Calculations with PET-MAD-S 1.6 in UPET 0.3.1, one candidate at a time, look for a transverse speed of sound of 1.484 km/s within 0.100 km/s among 14 crystals of space group I-4m2.

Each candidate's volume per atom is already known from earlier calculations:

| candidate | volume per atom (Å³) |
|---|---|
| Ga2CuSbS2 | 21.94 |
| ZrBN2Cl | 13.84 |
| AlIn2P3 | 23.86 |
| Ga2InBi2As | 30.78 |
| AlIn2Sb3 | 33.04 |
| MgHg4Se5 | 29.07 |
| Mg3Be2Se4S | 21.66 |
| Hg5TeSe4 | 30.90 |
| Mg3SeS2 | 23.88 |
| TiMoC | 12.86 |
| TiMoN | 11.97 |
| Al2GaAsN2 | 14.05 |
| LaGa3Ag | 20.27 |
| AlIn2As3 | 26.44 |

In earlier results for crystals of space group I-4m2, volumes per atom and transverse speeds of sound mostly move in opposite directions: a larger volume per atom usually means a lower transverse speed of sound. This guides the choice.

First candidate: Hg5TeSe4, 1.269 km/s. Since the target is undershot, the next candidate is MgHg4Se5, whose volume per atom is smaller at 29.07 Å³, and it returns 1.374 km/s. Linear estimate for volume per atom: about 27.15 Å³. Next AlIn2As3, the nearest remaining at 26.44 Å³: 2.438 km/s. No match found. The wanted crystal should have a volume per atom from 26.44 Å³ to 29.07 Å³, and none of the remaining candidates lies there. The nearest result was that of MgHg4Se5, 1.374 km/s.